Determination of the share of S replaced by Te at which Li3NbS4 (P-43m) attains a specified lattice parameter a

For Li3NbS4 (P-43m), runs with PBE in CP2K 2026.2 were used to locate the share of S replaced by Te that gives a lattice parameter a of 6.225 Å ± 0.020 Å. Results exist for the settings 0, 25, 50, 75 and 100 % only. Intermediate settings were not computed.

A first calculation at 0 % gives 6.146 Å. A value that is too low at the outermost setting leaves only one direction open. This was the outcome of the first run, and the search continued with 25 %, which gave 6.239 Å. With this result the target of 6.225 Å is met within the tolerance, and the search ends.